Searching crystals that contain europium for a chosen maximum zone-centre phonon frequency without LO shift

We ask which of 11 crystals that contain europium has a maximum zone-centre phonon frequency without LO shift of 220 cm⁻¹, within 10 cm⁻¹. The maximum zone-centre phonon frequency without LO shift is calculated with SevenNet-0 in SevenNet, one candidate at a time.

For each candidate, the table below lists the bulk modulus obtained in earlier calculations.

| candidate | bulk modulus (GPa) |
|---|---|
| EuFe2AsP (I4mm) | 68 |
| EuAlGa3 (I4mm) | 51 |
| EuZrS2F2 (P4mm) | 102 |
| Eu3GaO (Pm-3m) | 60 |
| EuScMn4P4 (P2/m) | 91 |
| EuZn2AsP (P3m1) | 60 |
| EuPbTe2 (R-3m) | 33 |
| EuNb2O6 (P4/mmm) | 173 |
| Eu2SeO (R-3m) | 63 |
| SrEuSe2 (P4/mmm) | 43 |
| SrEuNF (R3m) | 60 |

Within crystals that contain europium, earlier results link a higher bulk modulus to a higher maximum zone-centre phonon frequency without LO shift in most cases, which offers a guide for the search. For EuPbTe2, the first candidate, the calculated maximum zone-centre phonon frequency without LO shift is 108 cm⁻¹. Since the value is too low, we move to a crystal with a higher bulk modulus, namely Eu3GaO at 60 GPa. Its result is 140 cm⁻¹. As the value is too low, the next candidate should have a higher bulk modulus. For EuFe2AsP, with 68 GPa, the calculation gives 377 cm⁻¹. As the value is too high, the next candidate should have a lower bulk modulus. For Eu2SeO, with 63 GPa, the calculation gives 221 cm⁻¹. Since this result falls within the tolerance, this is the crystal that was sought, found after four runs.